Here the candidates are 14 crystals that contain gallium, and the target is a band gap of 0.69 eV within 0.10 eV. We compute it with PBEsol in Quantum ESPRESSO 7.5 for one crystal at a time. Before the calculations, all structures were relaxed with a different method, PBE.

The following table gives the known mean atomic mass of each candidate.

| candidate | mean atomic mass (u) |
|---|---|
| ZnGaAgAs2 (P2/m) | 78.56 |
| Ga2Au (antifluorite) | 112.14 |
| Mn2Al2GaGe (P4mm) | 51.03 |
| ScTi4TaGa8 (C2/m) | 69.65 |
| AlGaSbN (R3m) | 58.12 |
| GaIn3N4 (Pm) | 58.78 |
| GaInCdO4 (R3m) | 51.56 |
| AlGa5N6 (P31m) | 38.30 |
| TaGaO4 (Pmc2_1) | 52.44 |
| ScGaN2 (Pmmn) | 35.67 |
| Sc3GaN4 (Imma) | 32.58 |
| BaLiGaF6 (P312) | 36.44 |
| AlGaBN3 (P3m1) | 24.92 |
| ScAl2GaN4 (P4mm) | 28.08 |

Among crystals that contain gallium, a higher mean atomic mass has so far mostly gone with a smaller band gap. This guides the choice of the next candidate. We start with Sc3GaN4 and obtain 0.31 eV. The result is below target, so ScAl2GaN4, with a lower mean atomic mass of 28.08 u, is next. It gives 0.72 eV. After two runs, ScAl2GaN4 gives 0.72 eV and meets the target, so we stop.